The question addressed here is which pressure yields a lattice parameter a of 3.066 Å for TiIr (CsCl type), within 0.003 Å. It is answered by r2SCAN calculations in VASP. Runs can be carried out at 0, 4, 8 and 12 GPa and at no other settings.

The search is started at 0 GPa, which yields 3.107 Å. The last value was found to be too high. This points to the side of 8 GPa, because pressure usually shortens the lattice parameters, and a value of 3.074 Å was obtained with that setting. The target has not yet been reached in the direction taken, and the search is continued at 12 GPa, where 3.059 Å is obtained. No setting was found within the tolerance. The target, 3.066 Å, falls between the values for the neighbouring settings 8 GPa and 12 GPa, of which 12 GPa comes closest with 3.059 Å. A straight line between them gives the target at approximately 10.1 GPa.

In the following table, every run described above is reported in the order of execution.

```
pressure (GPa)  a (Å)
0               3.107
8               3.074
12              3.059
```